## Screening films that contain selenium by minimum direct gap

The search looks among 16 films that contain selenium for one with a minimum direct gap of 0.697 eV ± 0.090 eV. Candidates are calculated one by one with PBEsol in VASP 6.6.1. The table below lists the mean nearest-neighbour distance of every candidate, taken from earlier calculations.

| candidate | crystal structure | film | mean nearest-neighbour distance (Å) |
|---|---|---|---|
| Hg5Te3Se2(110) | – | 12 Å, Se at the surface | 2.71 |
| Zn5TeSeS3(010) | Imm2 | 7.9 Å | 2.33 |
| BaSeO3(010) | P2_1/m | 5.6 Å | 1.88 |
| Zn3Te2Se(11-20) | P3m1 | 4.2 Å | 2.47 |
| Zn3TeSeS(100) | Imm2 | 6.1 Å | 2.38 |
| CdSe(110) | zinc blende | 6.5 Å | 2.59 |
| Cd2SeS(11-20) | R3m | 8.4 Å | 2.51 |
| ZnHgTeSe(11-20) | P3m1 | 10.8 Å | 2.51 |
| MgBeSe2(11-20) | P3m1 | 7.8 Å | 2.27 |
| Pb6SeS5(10-10) | P-3m1 | 10.9 Å | 2.76 |
| MgZn2Se3(11-20) | P3m1 | 6.1 Å | 2.42 |
| Sn4PbSe5(100) | I4/mmm | 4.2 Å | 2.76 |
| PbSe(001) | rock salt | 9.2 Å | 2.96 |
| SnPb4Se5(100) | I4/mmm | 4.3 Å | 2.80 |
| Cd4Te2SeS(11-20) | R3m | 11.0 Å | 2.63 |
| KHgSe(001) | – | 7 Å, K at the surface | 2.93 |

Among films that contain selenium, a larger mean nearest-neighbour distance has mostly gone with a smaller minimum direct gap in earlier results, and the search uses this as a guide.

1. The first candidate is MgZn2Se3(11-20), with a minimum direct gap of 2.155 eV.
2. The result exceeds the target. Moving to a larger mean nearest-neighbour distance, we take SnPb4Se5(100) (2.80 Å), which gives 1.349 eV.
3. That is too high, so a crystal with a larger mean nearest-neighbour distance comes next: PbSe(001), with a mean nearest-neighbour distance of 2.96 Å. It gives 0.677 eV.

This value matches the target of 0.697 eV within the tolerance, so the search ends with this crystal.